# Biaxial strain in the (001) plane required for a target density of ZnCd3Te2Se2 (Pm)

Calculations with PBEsol in GPAW 26.7.0 determine the biaxial strain in the (001) plane at which the density of ZnCd3Te2Se2 (Pm) comes to 5.797 g/cm³, within 0.009 g/cm³. The choice of setting is restricted to -2.25, -1.5, -0.75 and 0 %.

A first run at 0 % yields 5.772 g/cm³. Because stretching a crystal usually lowers its density, a value that is too low calls for a move to -0.75 %. That setting gives 5.816 g/cm³. The search ends without a match. Settings -0.75 % and 0 % are neighbours whose results bracket 5.797 g/cm³, yet both fall outside the tolerance. Closest is -0.75 %, at 5.816 g/cm³, and a straight line between the two results meets the target near -0.43 %.